# Finding the biaxial strain in the (0001) plane that gives InSe (P-6m2) a chosen in-plane stress

For InSe (P-6m2), the in-plane stress should reach 1.071 GPa, within 0.100 GPa. The biaxial strain in the (0001) plane needed is found with PBE+D3(BJ) in VASP 6.6.1. The choice is limited to -2, -1, +1 and +2 %, since runs are possible only there.

Starting at −1 %, the value is −0.772 GPa. +2 % comes next and gives 1.291 GPa. It was chosen because the value so far is too low and more stretching needs more tensile stress. The target lies between the results at −1 % and +2 %, so the next run is at +1 %, between them. It gives 0.714 GPa. Between +1 % and +2 % no further setting exists, although the target of 1.071 GPa falls between their results. Neither is close enough. +2 % comes closest, at 1.291 GPa, and a straight line through both results reaches the target at roughly +1.6 %.